The question here is at which strain along [1-100] under uniaxial stress the mean nearest-neighbour distance of GaAs (wurtzite) reaches 2.4984 Å, within 0.0010 Å. We answer it with GFN1-xTB calculations in tblite. Runs can be done at -2.4, -1.6, -0.8 and 0 %, but not at any setting in between or beyond.

Our starting point is −0.8 %, which gives 2.4889 Å. So far the value is too low. Since stretching a crystal usually moves its atoms apart, the next setting to try is 0 %, which gives 2.4977 Å. The run at 0 % gives 2.4977 Å, which meets the target, so we stop after two runs.